This section searches 12 crystals that contain antimony for one with a Debye temperature of 228.00 K to within 7.00 K, calculating the Debye temperature of each candidate in turn with PET-OMat-S in UPET. The following table gives the mean atomic mass, known beforehand, for every candidate.

| candidate | mean atomic mass (u) |
|---|---|
| LaAuSb2 (P4/nmm) | 144.8 |
| Fe3Sb (Cu3Au type) | 72.3 |
| Ge2BiSb3Te8 (Cm) | 124.3 |
| TiGa2InSb4 (Pmm2) | 98.6 |
| In5Sb4P (R3m) | 109.2 |
| Al6Sb3As2P (Pm) | 59.0 |
| AlIn5SbAs4P (Pm) | 87.8 |
| KLi2Sb (Heusler) | 43.7 |
| KNa2Sb (Heusler) | 51.7 |
| AlIn7Sb2N6 (Pm) | 72.4 |
| CdGeSbN (P3m1) | 80.2 |
| Al3GaInSb5 (Pm) | 87.4 |

Earlier results for crystals that contain antimony show that those with a higher mean atomic mass mostly have a lower Debye temperature. This guides the choice of candidates.

Fe3Sb is taken first. Result: 336.43 K. Too high. Moving to a higher mean atomic mass, Ge2BiSb3Te8 (124.3 u) is calculated next and gives 124.23 K. Linear estimate from the last two points: target at a mean atomic mass of about 98.9 u. Closest remaining candidate: TiGa2InSb4, at 98.6 u. Result: 150.17 K. Since the result falls short of the target, the search turns to CdGeSbN, whose mean atomic mass is lower, at 80.2 u. Its result is 225.15 K. This meets the target within the tolerance, and the search among the crystals ends here.